Goal: among 13 films with (100) faces, find one with an ionisation energy of 4.696 eV within 0.200 eV. Each candidate is calculated in turn with r2SCAN using GPAW.

The band gap of each candidate is known from earlier calculations, as listed below.

```
candidate        crystal structure             film  band gap (eV)
Si3Ge(100)                  Pmn2_1  5.9 Å, H-capped            2.4
BaCdPF(100)                 P4/nmm           13.1 Å            1.4
Si2Sn(100)                   I-4m2  6.1 Å, H-capped            1.2
BPS4(100)                      I-4           13.2 Å            2.4
InI(100)                      Cmcm            4.7 Å            2.4
Ga3Sb2As(100)                I-4m2            6.3 Å            0.2
KMgBi(100)                  P4/nmm            4.9 Å            1.1
Al4InSb4P(100)                 I-4            9.6 Å            0.7
SnSiO4(100)                P-42_1m            4.5 Å            3.4
Mg2SeS(100)                   Pmmn            9.4 Å            1.7
GeO2(100)                   rutile            6.6 Å            3.0
InCl(100)                     Cmcm            4.3 Å            2.9
Tl2CdGeTe4(100)              I-42m            4.2 Å            0.8
```

Earlier results for films with (100) faces show that those with a larger band gap mostly have a higher ionisation energy. This guides the choice.

1. For SnSiO4(100), the first candidate, the ionisation energy is 8.317 eV.
2. That is too high, so a crystal with a smaller band gap is next: Si2Sn(100), whose band gap is 1.2 eV. It gives 4.717 eV.

This crystal is the one sought, matching 4.696 eV. The search ends after two runs.